I sought the pressure at which the density of BaSrTi2Se6 (P4/mmm) reaches 5.37 g/cm³ within 0.03 g/cm³, using MACE-MPA-0 calculations in MACE 0.3.16. Calculations can be carried out only at the following settings: 0, 2, 4 and 8 GPa.

I began at 0 GPa and obtained 5.17 g/cm³.
The value obtained so far was too low. Since pressure raises the density, I chose 4 GPa as the next setting, which gave 5.53 g/cm³.
A straight line through the last two runs reaches the target at about 2.2 GPa. The nearest available setting is 2 GPa, which gave 5.36 g/cm³.
This is close enough to 5.37 g/cm³ to fall within the tolerance, so no further runs were needed.